Among 15 films with (100) faces that contain sulfur, the aim was to find one with an ionisation energy of 5.69 eV within 0.10 eV. The ionisation energy was calculated for one candidate at a time with PBE in VASP. Structural relaxation had been carried out beforehand with PBEsol, and those structures were used without change.

The band gap of each candidate, known from earlier calculations, is listed below.

\begin{tabular}{lrrr}
\hline
candidate & crystal structure & film & band gap (eV) \\
\hline
MgZn4S5(100) & I-4 & 8.6 Å & 1.77 \\
PbS2(100) & I4/mcm & 12.1 Å & 0.40 \\
GePbSeS(100) & Pmn2\_1 & 8.0 Å & 0.90 \\
CuAgS(100) & Cmcm & 7.8 Å & 1.51 \\
PdSeS(100) & Pca2\_1 & 5.8 Å & 0.73 \\
HgSO4(100) & Pmn2\_1 & 9.8 Å & 1.51 \\
CdSO4(100) & Pmn2\_1 & 16.3 Å & 3.04 \\
Hf2Ti2SO7(100) & – & 8 Å, S at the surface & 2.85 \\
Zr2SO3(100) & – & 10 Å, S at the surface & 1.42 \\
BaCu2S2(100) & I4/mmm & 3.9 Å & 0.33 \\
CuAsS(100) & Pnma & 11.3 Å & 0.19 \\
Mg2Si2SO5(100) & – & 12 Å, S at the surface & 2.55 \\
GaInS2(100) & Pmn2\_1 & 9.4 Å & 1.32 \\
Sc2GeS4(100) & I-4m2 & 7.8 Å & 0.65 \\
Pb3Te2S(100) & I4/mmm & 8.9 Å & 0.72 \\
\hline
\end{tabular}

Candidates were selected using the trend found earlier for films with (100) faces that contain sulfur: a larger band gap mostly came with a higher ionisation energy.

Starting with Mg2Si2SO5(100), we obtained 5.86 eV. Since the value exceeded the target, the next candidate had a smaller band gap. This was MgZn4S5(100) (1.77 eV), which gave 5.99 eV. For MgZn4S5(100), the value moved away from the target in spite of the rule of thumb. Other factors besides the band gap evidently played a role, and further candidates were calculated. The next candidate, HgSO4(100), was chosen for its smaller band gap of 1.51 eV, because the previous value was too high. It gave 7.57 eV. With HgSO4(100), the value departed from the target, contrary to the guide. Since the band gap was evidently not the only influence, more candidates were tried. As the last result was too high, the search moved to a smaller band gap and took BaCu2S2(100) (0.33 eV), giving 2.21 eV. According to a linear estimate, the target corresponded to a band gap of about 1.10 eV. The next candidate was GePbSeS(100) (0.90 eV), which gave 4.59 eV. A straight line through the last two results placed the target at a band gap of about 1.16 eV. Of the remaining candidates, GaInS2(100) came closest (1.32 eV) and gave 5.72 eV. This crystal met the requirement, and the search ended after six runs.